Search over biaxial strain in the (001) plane for MgZnO2 (Cm). Goal: mean nearest-neighbour distance = 1.953 Å within 0.001 Å. Runs: rigid-ion Morse, LAMMPS 22 Jul 2025. Runs are available only at -3, -2, -1 and 0 %.

Start at -1 %. Result: 1.963 Å.

Value so far is too high. Since stretching a crystal usually moves its atoms apart, the next setting is -3 %, which gives 1.951 Å.

Since the target falls between -3 % and -1 %, the next run is at -2 %. It gives 1.957 Å.

Search ends without a match. The target, 1.953 Å, falls between the results for the adjacent settings -3 % and -2 %, and both miss the tolerance. -3 % comes closest with 1.951 Å. A straight line between them crosses the target near -2.7 %.